# Which of the crystals of space group Imma has the required formation energy

Given 14 crystals of space group Imma, we look for one whose formation energy equals -2.2312 eV/atom within 0.0800 eV/atom, calculating candidates one by one with PBEsol in GPAW. The mean atomic mass is already known for each candidate:

```
candidate  mean atomic mass (u)
Na2CrPdF7                 30.67
BaPdS2                    76.97
CaZn2                     56.95
Pb2C                     142.14
NbCoCu                    71.80
Si2PbN4                   45.63
Sn4Se3S                   92.98
AlCuRu                    63.87
Pb2SeS                   131.36
Nb2CN                     52.96
TiSnTe4                  112.83
WSnTe4                   135.49
SiGeSn                    73.14
CaMgS2                    32.13
```

In earlier results for crystals of space group Imma, crystals with a higher mean atomic mass mostly have a higher formation energy. This rule, which applies to crystals of space group Imma, directs the search. The first candidate is AlCuRu. Its formation energy comes out as -0.0933 eV/atom. The result exceeds the target. We therefore choose Na2CrPdF7, whose mean atomic mass is lower (30.67 u), and obtain -2.2392 eV/atom. The search therefore ends with this crystal.